For PbS (rock salt), we search for the biaxial strain in the (001) plane that yields a minimum direct gap of 0.57 eV, allowing a deviation of 0.01 eV. Each trial is a calculation with PBE in VASP. For this question we are restricted to runs at 0, +0.75, +1.5 and +2.25 %.

The first run, at 0 %, gives 0.50 eV.

An extreme setting was used for the first run, and the value it produced is too low. This leaves settings on one side only, and the natural next step is +1.5 %. That run gives 0.57 eV. With this result inside the tolerance, the search stops, having taken two runs in total.